Which pressure brings the density of LaYAl2O6 (I-42m) to 6.389 g/cm³, within 0.020 g/cm³? Calculations with PBEsol, carried out in GPAW 26.7.0, settle this. The available runs are limited to 0, 4, 8, 12 and 16 GPa.

The first run, at 0 GPa, gives 5.986 g/cm³. At this stage the value is too low. Because pressure raises the density, the search moves to 8 GPa. The result is 6.206 g/cm³. By a linear estimate, the target lies at about 14.7 GPa. The closest setting we can use is 16 GPa, which gives 6.403 g/cm³. This value is close enough to the target of 6.389 g/cm³. No further run is needed.

All of these runs are collected in the following table. They appear in the order in which they were carried out.

| pressure (GPa) | density (g/cm³) |
|---|---|
| 0 | 5.986 |
| 8 | 6.206 |
| 16 | 6.403 |